## Choosing the pressure to tune the density of TaPtGe (P4/nmm)

Using UPET 0.3.1 and PET-MAD-S 1.6, we sought the pressure at which the density of TaPtGe (P4/nmm) comes to 14.904 g/cm³, with a tolerance of 0.030 g/cm³. The possible settings are 0, 2, 4 and 6 GPa, and no others.

At 0 GPa, the starting value is 14.747 g/cm³.

The current value is too low. Pressure raises the density, so 4 GPa is the next choice, and it gives 15.090 g/cm³.

From a straight line through the last two runs, the estimate is 1.8 GPa. The run at 2 GPa, nearest to it, gives 14.923 g/cm³.

This lies close enough to the target of 14.904 g/cm³, and the search is complete after three runs.